## Screening point defects in crystals that contain sulfur for a target change in volume per atom

This workflow searches 11 point defects in crystals that contain sulfur for a change in volume per atom of 2.4 %, accepting results within 0.2 %. Each candidate is calculated in turn with PET-OMat-S+D3(BJ) in UPET. Each candidate's distance to the site's neighbours has already been calculated. The values are summarised in the table below.

| candidate | crystal structure | defect | mean distance to neighbours (Å) |
|---|---|---|---|
| TiPb2S6 | P-3m1 | Ga-doped, cell of 36 atoms | 2.48 |
| ZnS | P6_3mc | Cl-doped, cell of 48 atoms | 2.58 |
| Zn4SeS3 | P3m1 | 16.7% As | 2.45 |
| Ga4Te3S | P3m1 | 16.7% As | 2.43 |
| Ga3InS4 | P3m1 | Sb-doped, cell of 32 atoms | 2.82 |
| In4Se3S | P3m1 | Si-doped, cell of 32 atoms | 2.31 |
| CsCSN | Pnma | Ga-doped, cell of 32 atoms | 1.75 |
| ZrTiSeS3 | P3m1 | I-doped, cell of 24 atoms | 2.83 |
| Al4Se3S | P3m1 | Ge-doped, cell of 32 atoms | 2.49 |
| WMo2Se3S3 | Cm | 11.1% P | 2.45 |
| Mo2Se3S | P3m1 | Br-doped, cell of 24 atoms | 2.59 |

Earlier results for point defects in crystals that contain sulfur show that those with a larger distance to the site's neighbours mostly have a larger change in volume per atom, and this guides the choice of the next candidate.

First, Ga-doped CsCSN is calculated, giving 2.1 %. Since the value is too low, Si-doped In4Se3S is tried next because of its larger distance to the site's neighbours of 2.31 Å. Its result is -0.9 %. The rule of thumb fails for Si-doped In4Se3S, whose result lies further from the target. The distance to the site's neighbours alone does not decide the outcome, and the search carries on. Since the value is too low, I-doped ZrTiSeS3 is tried next because of its larger distance to the site's neighbours of 2.83 Å. Its result is 2.4 %. With 2.4 %, I-doped ZrTiSeS3 is within tolerance of the target. In total, three runs were needed.